Using r2SCAN in VASP 6.6.1, I calculate the formation energy of one candidate at a time, looking among 8 crystals of space group P4_2/mmc for a value of -0.4712 eV/atom within 0.0090 eV/atom.

Earlier calculations supply the following volumes per atom for the candidates.

| candidate | volume per atom (Å³) |
|---|---|
| PtTe | 26.52 |
| PtSe | 21.66 |
| PtO | 12.97 |
| MnPtSb | 20.53 |
| PtS | 18.67 |
| PdS | 18.84 |
| PbS | 32.52 |
| LaTiAlPbO6 | 11.54 |

Earlier results for crystals of space group P4_2/mmc show that those with a larger volume per atom mostly have a higher formation energy. I use this to guide the choice.

The first candidate is PtS, and its formation energy comes out as -0.5461 eV/atom. The result is below the target. Next is PdS, whose volume per atom is larger at 18.84 Å³. It gives -0.4743 eV/atom. It matches the target of -0.4712 eV/atom, and I stop after two runs.